The aim is to find the share of Ge replaced by C at which SiGe (Pm) has a lattice parameter a of 6.55 Å, within 0.10 Å. The lattice parameter a is calculated with PET-OMat-S in UPET. The settings at which a run can be performed are 0, 33.3, 66.7, 83.3 and 100 %, and no intermediate values are available.

Run 1 is made at 66.7 %. Result: 5.94 Å. The result falls short of the target, and one run gives no direction. The second run, at 100 %, yields 5.42 Å. By a linear estimate through the last two points, the target lies at about 28 %. The next run uses 33.3 % and yields 6.36 Å. The value approached the target but did not reach it. The next setting, 0 %, lies further on and gives 6.86 Å. Neither 0 % nor 33.3 % reaches the tolerance, although the target of 6.55 Å lies between their results and the two settings are neighbours. The search therefore ends without a match. Closest: 33.3 %, with 6.36 Å. By linear interpolation, the target would be reached at about 21 %.